Matching a desired formation energy within crystals that contain hafnium

From a pool of 12 crystals that contain hafnium, one candidate at a time is calculated with r2SCAN in VASP 6.6.1, with the goal of finding a formation energy of -2.67 eV/atom to within 0.10 eV/atom.

The table below gives the mean nearest-neighbour distance of each candidate, taken from previous calculations.

```
candidate,structure,mean nearest-neighbour distance (Å)
HfGeSnC,R3m,2.258
Hf3GeO8,P2/m,1.994
HfNbW2Mo2,Imm2,2.800
HfNb2N3,C2/m,2.185
HfAg3C,Pm-3m,2.344
HfWN2,P-6,2.091
HfNiPt2Si4,Pm,2.399
HfInAu,half-Heusler,2.781
HfTa2NbC4,R3m,2.244
HfTiPb2O6,Imm2,2.045
ZrHfTi2N4,C2/m,2.177
Hf2Cu,I4/mmm,2.828
```

Among crystals that contain hafnium, previous calculations show that a larger mean nearest-neighbour distance generally accompanies a higher formation energy. The selection is informed by this correlation.

We begin with HfNbW2Mo2, for which the formation energy is -0.06 eV/atom. Since the result lies above the target, the next candidate should have a smaller mean nearest-neighbour distance. The choice is HfNb2N3 (2.185 Å), giving -1.49 eV/atom. The result is above the target, so Hf3GeO8, with a smaller mean nearest-neighbour distance of 1.994 Å, is calculated next and gives -3.34 eV/atom. A linear estimate based on the two latest results gives a mean nearest-neighbour distance of about 2.063 Å. The closest remaining crystal, HfTiPb2O6 (2.045 Å), yields -2.71 eV/atom. Agreement with -2.67 eV/atom is achieved within the tolerance, identifying this crystal as the one sought.